Among 11 films with (001) faces that contain fluorine, I search for an ionisation energy of 9.130 eV within 0.200 eV, using PBEsol in GPAW for one candidate after another. For each candidate, the band gap is available from earlier calculations:

\begin{tabular}{lrrr}
\hline
candidate & crystal structure & film & band gap (eV) \\
\hline
SnF2(001) & P4\_12\_12 & 8.2 Å & 3.6 \\
NaAsBrF5(001) & – & 8 Å, Br at the surface & 2.9 \\
AgF(001) & rock salt & 4.9 Å & 0.2 \\
Sr4H7F(001) & – & 14 Å, F at the surface & 3.0 \\
NaBF4(001) & Cmcm & 6.9 Å & 7.7 \\
CsReN2F2(001) & C2/c & 12.2 Å & 1.6 \\
K2MgH2F2(001) & I4/mmm & 13.3 Å & 3.6 \\
Rb2CaH3F(001) & – & 15 Å, F at the surface & 3.0 \\
NaAsHF5(001) & – & 8 Å, H at the surface & 5.6 \\
PbF2(001) & Pnma & 11.5 Å & 4.2 \\
SrF2(001) & Pnma & 11.1 Å & 6.2 \\
\hline
\end{tabular}

My choice was guided by earlier results for films with (001) faces that contain fluorine. In these, a larger band gap mostly comes with a higher ionisation energy. PbF2(001) comes first, and its ionisation energy is 6.335 eV. To bring the value up, I pick NaBF4(001), with a larger band gap (7.7 eV), and get 9.239 eV. So this crystal is the one I was looking for, found after two runs.